I searched for the biaxial strain in the (0001) plane at which the calculated volume per atom of MgSiO3 (R-3) equals 8.620 Å³ within 0.040 Å³. All runs used r2SCAN in GPAW. Only a fixed set of settings could be run, namely -3, -1.5, 0, +1.5 and +3 %.

I began at 0 %, which gave 8.831 Å³.

The last result was too high, and because stretching a crystal usually gives it more volume, the following run used −3 %. It returned 8.424 Å³.

A linear estimate from the last two results puts the target near −1.6 %. I used the closest available setting, −1.5 %, which gave 8.626 Å³.

This falls within the tolerance, and the search was complete.